Which of these 8 crystals that contain chlorine has a mean nearest-neighbour distance of 2.6226 Å? We accept anything within 0.0100 Å and check candidates one by one with LDA calculations in VASP.

We don't have to calculate the mean atomic mass. It is already known for all candidates:

| candidate | structure | mean atomic mass (u) |
|---|---|---|
| BeCl2 | fluorite | 26.64 |
| Na2AlTlCl6 | P4/mmm | 49.00 |
| CaClF | P4/nmm | 31.51 |
| Ag2ICl | R-3m | 94.52 |
| CsCdCl3 | cubic perovskite | 70.33 |
| CrCl2 | Pnn2 | 40.97 |
| SrClF | P4/nmm | 47.36 |
| CsPbBr2Cl | P4/mmm | 107.07 |

To choose the next candidate, we lean on earlier results for crystals that contain chlorine, which show that those with a higher mean atomic mass mostly have a larger mean nearest-neighbour distance. The first candidate is CsCdCl3, which gives 2.7761 Å. The result exceeds the target, so a lower mean atomic mass is needed. Na2AlTlCl6 has 49.00 u and gives 2.6190 Å. This is the crystal we were looking for, so the search ends here.